Tuning the isotopically pure lattice thermal conductivity at 300 K of VFeSb (half-Heusler) through the pressure

The question here is at which pressure the isotopically pure lattice thermal conductivity at 300 K of VFeSb (half-Heusler) reaches 20.63 W/(m K), within 0.40 W/(m K), and we answer it with PET-MAD-S 1.6 calculations in UPET. What we have to work with is a fixed set of settings, namely 0, 2, 4, 6 and 8 GPa.

We start at 4 GPa, which gives 21.75 W/(m K). That is too high, and from a single run we can't tell which way to move, so the second run goes at 8 GPa. It gives 25.11 W/(m K). From the last two runs, a straight line suggests about 2.7 GPa. So 2 GPa is next, being the nearest we have, and it comes out at 19.84 W/(m K). No available setting reaches the target. Between 2 GPa and 4 GPa, which are neighbours, the results straddle 20.63 W/(m K) without either landing within the tolerance. The closer result belongs to 2 GPa, at 19.84 W/(m K), and if we draw a straight line between the two points, the target falls at about 2.8 GPa.